**How I picked one of the crystals that contain calcium for its mean nearest-neighbour distance**

I searched 11 crystals that contain calcium for a mean nearest-neighbour distance of 2.44 Å, with a tolerance of 0.03 Å, calculating one candidate at a time with PET-OMat-S in UPET 0.3.1.

I started from the mean atomic mass, which is known for all candidates:

```
candidate                  mean atomic mass (u)
CaCoO3 (cubic perovskite)                 29.40
Ca2Ge (antifluorite)                      50.93
Ca2Hg2SbAs (P4mm)                        113.00
CaNi4S8 (R-3m)                            40.87
Ca2SeS (P-6m2)                            47.80
Ca4Sb2O (I4/mmm)                          59.98
KCaF3 (cubic perovskite)                  27.23
Ca2NiN2 (I4/mmm)                          33.37
CaGeP2 (P3m1)                             43.66
CaOs4Sb12 (Im-3)                         133.07
CaCoO2 (P4/mmm)                           32.75
```

In earlier results for crystals that contain calcium, the ones with a higher mean atomic mass mostly had a larger mean nearest-neighbour distance, which is what I used here.

For CaCoO2, my first candidate, the mean nearest-neighbour distance is 2.11 Å. To bring the value up, Ca4Sb2O is chosen for its higher mean atomic mass (59.98 u). Result: 2.70 Å. A linear estimate from the last two results gives a mean atomic mass of roughly 47.98 u, so I went with Ca2SeS (47.80 u), the closest left, and got 2.84 Å. That result for Ca2SeS goes against the trend, so the mean atomic mass alone doesn't decide it. I continued from this point. Since the value is too high, the next choice is CaNi4S8, whose mean atomic mass is lower at 40.87 u. The result is 2.32 Å. A straight line through the last two results puts the target at a mean atomic mass of about 42.47 u. Of the candidates left, CaGeP2 comes nearest with 43.66 u, and it gives 2.42 Å. This crystal is the one I was searching for.